Here is the search for a minimum direct gap of 0.55 eV, within 0.09 eV, among 13 crystals of space group Cm. Each candidate was calculated in turn with PBEsol in Quantum ESPRESSO.

For each candidate, the formation energy is known from previous calculations:

| candidate | formation energy (eV/atom) |
|---|---|
| ScBiO3 | -2.3211 |
| SiGe3 | 0.0084 |
| GaAl3N4 | -1.2718 |
| ZnCd3Se4 | -0.5682 |
| Ge4SnTe4Se | -0.1527 |
| MgZn2CdSe4 | -0.7560 |
| Y3Al5N8 | -1.3676 |
| Ba3TiAl2O8 | -2.8776 |
| Cd10TeSe8S | -0.5366 |
| Y3Al3In2N8 | -0.9906 |
| MgZnCdO3 | -1.6872 |
| ScGa2N3 | -0.9566 |
| MgZn3Hg2S6 | -0.6857 |

Among crystals of space group Cm, a higher formation energy has mostly gone with a smaller minimum direct gap in earlier results. That steered which candidate I picked next.

The first candidate was ScGa2N3, and its minimum direct gap came out as 2.19 eV.

Too high, so I picked SiGe3, whose formation energy of 0.0084 eV/atom is higher. Its result was 0.37 eV.

A straight line through the last two results puts the target at a formation energy of about -0.0870 eV/atom. Of the candidates left, Ge4SnTe4Se comes nearest (-0.1527 eV/atom), and it gave 0.29 eV.

With Ge4SnTe4Se, the value went the wrong way despite the rule of thumb. The formation energy evidently isn't the whole story. To bring the value up, I chose Cd10TeSe8S, with a lower formation energy of -0.5366 eV/atom, and it gave 0.27 eV.

That moved away from the target. So for Cd10TeSe8S the formation energy alone doesn't decide it. With the result too low, MgZn3Hg2S6 came next because of its lower formation energy (-0.6857 eV/atom). It gave 0.86 eV.

That is too high, so the next candidate needed a higher formation energy: ZnCd3Se4, with -0.5682 eV/atom. It gave 0.57 eV.

Since this is within the tolerance, this crystal is the answer, found after six runs.